r2SCAN calculations in VASP are used to find at which biaxial strain in the (0001) plane the volume per atom of GaP (R-3m) equals 20.72 Å³, within 0.06 Å³. Calculations can be carried out only at the following settings: 0, +1.2, +2.4 and +3.6 %.

A first run at 0 % yields 20.32 Å³. Because stretching a crystal usually gives it more volume, a value that is too low indicates which side to search next. The choice is +2.4 %, giving 21.16 Å³. Using a straight line through the last two runs, the estimate is about +1.1 %. The nearest setting, +1.2 %, yields 20.73 Å³. The search is complete, since this value is within the tolerance.